**Identifying, among films that contain silicon, a crystal with a specified work function**

Among 11 films that contain silicon, a crystal is sought with a work function of 3.94 eV, within a tolerance of 0.04 eV. The work function of each candidate is calculated in turn with PBEsol, using VASP.

Earlier calculations provide the mean nearest-neighbour distance for every candidate, as given in the following table.

\begin{tabular}{lrrr}
\hline
candidate & crystal structure & film & mean nearest-neighbour distance (Å) \\
\hline
TaMoSi2GeC(100) & – & 8 Å, C at the surface & 2.2382 \\
TiIrSi2(001) & P2\_1/m & 6.0 Å & 2.3883 \\
CoNiSiGe(010) & Pmc2\_1 & 11.7 Å & 2.2649 \\
HfTiSi2(010) & P2\_1/m & 9.2 Å & 2.4903 \\
TiSi(100) & Cmmm & 3.6 Å & 2.6732 \\
W3Mo2Si10(001) & Fmmm & 11.3 Å & 2.5392 \\
NiPdSi2(110) & Pmm2 & 6.8 Å & 2.3540 \\
CeIr2Si2(100) & I4/mmm & 4.1 Å & 2.4224 \\
CaSi2(11-20) & R-3m & 3.9 Å & 2.5025 \\
WSiC2(11-20) & P6\_3mc & 4.6 Å & 1.8739 \\
HfPtSi(001) & Pnma & 11.3 Å & 2.5367 \\
\hline
\end{tabular}

Previous results for films that contain silicon indicate that the work function is mostly smaller where the mean nearest-neighbour distance is larger. This relation informs the selection. The first candidate is NiPdSi2(110), for which the work function comes out as 4.85 eV. This result is too high, so a crystal with a larger mean nearest-neighbour distance is taken next: TiSi(100), with a mean nearest-neighbour distance of 2.6732 Å. It gives 3.79 eV. A linear estimate from the last two results suggests a mean nearest-neighbour distance of roughly 2.6280 Å. Among the candidates left, W3Mo2Si10(001) (2.5392 Å) is nearest, and its calculation yields 4.28 eV. On the basis of the results obtained so far and the criterion that guided the search, the desired crystal would be expected to have a mean nearest-neighbour distance between 2.5392 Å and 2.6732 Å. None of the remaining candidates falls within this interval, and the search therefore ends without a match. The closest result was that of TiSi(100), at 3.79 eV.